# Screening crystals with the Heusler structure by degree of spin polarisation near the Fermi level

Of 14 crystals with the Heusler structure, one is sought whose degree of spin polarisation near the Fermi level is 43.28 %, within 3.00 %. Runs use WC in SIESTA, one candidate after another. Crystal structures were relaxed with PBEsol before these calculations.

The table lists the mean atomic mass of each candidate, which is already known.

```
candidate,mean atomic mass (u)
LuMnRh2,108.9
MnPd2Sb,97.4
MnRh2Ge,83.3
TiMnRh2,77.2
VAlCo2,48.9
MnPt2Sb,141.7
CrAlCo2,49.2
Co2ReSi,83.0
MnInNi2,71.8
MnAg2Sn,97.3
MnCo2Si,50.2
MnCu2Sb,75.9
FeRu2Sn,94.2
MnRh2Sn,94.9
```

In earlier results for crystals with the Heusler structure, the degree of spin polarisation near the Fermi level was mostly lower where the mean atomic mass was higher. This rule, limited to crystals with the Heusler structure, informs the selection.

MnPt2Sb is calculated first and gives 12.93 %. That is too low, so next comes a crystal with a lower mean atomic mass: LuMnRh2, at 108.9 u. It gives 45.34 %. Having found the crystal that meets the target, the search stops after two runs.